## Searching among crystals that contain germanium for a chosen minimum direct gap

The target is a minimum direct gap of 4.15 eV, with a tolerance of 0.10 eV, and the candidates are 8 crystals that contain germanium. Their minimum direct gap is calculated one by one with HSE03 in VASP. Before these calculations, the structures were relaxed with a different method, r2SCAN. The table below lists the candidates together with their mean atomic mass, which is already known.

```
candidate   structure  mean atomic mass (u)
SiGe7           P-4m2                    67
K2GeF6          P-3m1                    29
Si13Ge             R3                    31
GeC            P6_3mc                    42
Ge4SnTe4Se        R3m                   100
GeC          wurtzite                    42
HfSi2GeO8        Immm                    36
GeSe2          P6_222                    77
```

Earlier results for crystals that contain germanium indicate that a higher mean atomic mass mostly goes together with a smaller minimum direct gap. The choice of candidates was based on this. Starting with Ge4SnTe4Se, the calculated minimum direct gap is 0.84 eV. The value falls short of the target, and the search therefore moves to a lower mean atomic mass. For SiGe7, with a mean atomic mass of 67 u, the result is 0.99 eV. As this is below the target, the next candidate is HfSi2GeO8, whose mean atomic mass of 36 u is lower. Its calculation yields 4.20 eV. This crystal is therefore the one that was sought, found after three runs.